We search 12 crystals that contain germanium for one with a maximum zone-centre phonon frequency without LO shift of 326.39 cm⁻¹ (to within 30.00 cm⁻¹), calculating candidates one by one with PBEsol in VASP 6.6.1. We start from the volume per atom of the candidates, as found in earlier calculations.

```
candidate              volume per atom (Å³)
Hf2SiGeO8 (P2/m)                       10.5
Zn2SiGeN4 (Pc)                         10.8
Mn3Ge (Cu3Au type)                     11.6
AlAgGe (half-Heusler)                  19.1
GeSnTeS (R3m)                          25.0
CaNi2Ge2 (I4/mmm)                      16.1
ZrGeO4 (Cmmm)                          11.1
HfSiGe4N8 (R3m)                        10.3
ZrSiGe2 (P-4m2)                        24.4
Ge2TeS (Pm)                            24.0
PtGe (wurtzite)                        16.7
Mg2GeO4 (spinel)                       10.1
```

Among crystals that contain germanium, a larger volume per atom has mostly gone with a lower maximum zone-centre phonon frequency without LO shift in earlier results. We use this to pick candidates. Hf2SiGeO8 comes first, and its maximum zone-centre phonon frequency without LO shift is 858.34 cm⁻¹. The result is above the target. Next is Ge2TeS, with a larger volume per atom of 24.0 Å³, giving 242.57 cm⁻¹. The value is too low, and AlAgGe, having a smaller volume per atom of 19.1 Å³, is therefore examined. It gives 225.36 cm⁻¹. The result for AlAgGe breaks the rule of thumb, a reminder that the volume per atom is not the only factor. The search continues. Since the value falls short, we try PtGe, whose volume per atom is smaller at 16.7 Å³. It gives 265.81 cm⁻¹. The last two results point, on a straight line, to a volume per atom of about 13.1 Å³. The nearest remaining crystal is Mn3Ge, with 11.6 Å³, giving 305.66 cm⁻¹. The search ends here, since this crystal is the one that matches 326.39 cm⁻¹.